**Picking a crystal by its volume per atom from crystals that contain iron**

Which of 13 crystals that contain iron has a volume per atom of 19.03 Å³, within 0.50 Å³? We calculate the volume per atom for one candidate at a time, with PBE in VASP 6.6.1.

Here are the candidates with their known mean atomic mass:

```
candidate             mean atomic mass (u)
LaFeCu4Sn (Pnma)                      81.1
TbFe11Mo (Imm2)                       66.9
Dy2Fe15Co2C (C2/m)                    64.6
FeCo2Ni4Pt (P4mm)                     75.4
NbFeSi (Pnma)                         58.9
Nb10FeSn7 (P-31m)                    100.9
Y3Fe3Co10C2 (P6/mmm)                  58.2
LuAl2Fe3 (P-62m)                      66.1
Tb5Dy3Al3Fe (P6_3mc)                 118.2
MnFe2Co9 (P4/mmm)                     58.1
ErFe4Sn12 (Im-3)                     106.8
HoFe4C4 (P4_2/nmc)                    48.5
Ga3Fe4Co8Si (R-3m)                    58.3
```

For crystals that contain iron, earlier results suggest that the volume per atom is mostly larger when the mean atomic mass is higher. We let this guide the search.

First comes HoFe4C4: 9.03 Å³. The result is below the target, so we move to a higher mean atomic mass. The crystal Nb10FeSn7, at 100.9 u, gives 19.24 Å³. This is the crystal we were looking for.